**Tuning the strain normal to the plane of SrRuO3 (I4/mcm) through the biaxial strain in the (001) plane**

This page records a search for the biaxial strain in the (001) plane that gives SrRuO3 (I4/mcm) a strain normal to the plane of −0.61 %, within 0.10 %. All runs were made with PBEsol in Quantum ESPRESSO 7.5. Only the settings -1.6, -0.8, +0.8 and +1.6 % can be used for the runs.

A starting run at −0.8 % yields 0.67 %. It is known that a crystal that is stretched in a plane usually gets thinner across it. With the current value too high, the search was therefore moved to +1.6 %, which gave −1.38 %. About +0.70 % is obtained as a linear estimate from the last two runs. +0.8 % is the nearest setting available, and −0.64 % is found there. The result lies close enough to the target, and no further runs are needed. In total, three runs were made.